Here we want to know what biaxial strain in the (010) plane brings the volume per atom of Si2N2O (Cmc2_1) to 11.562 Å³, within a tolerance of 0.030 Å³. Each step is a calculation with PBEsol using VASP. For this question, the allowed settings are -3.6, -2.4, -1.2 and 0 %. A run at any other setting is not possible.

As a first run, we take 0 %. This gives 12.000 Å³. So far the value is too high. Since stretching a crystal usually gives it more volume, the next setting should lie on the side this points to, so we try −2.4 %. It gives 11.548 Å³. This result is close enough to the target of 11.562 Å³, and the search stops here after two runs. If we interpolate between the runs, the setting for exactly 11.562 Å³ comes out at about −2.33 %.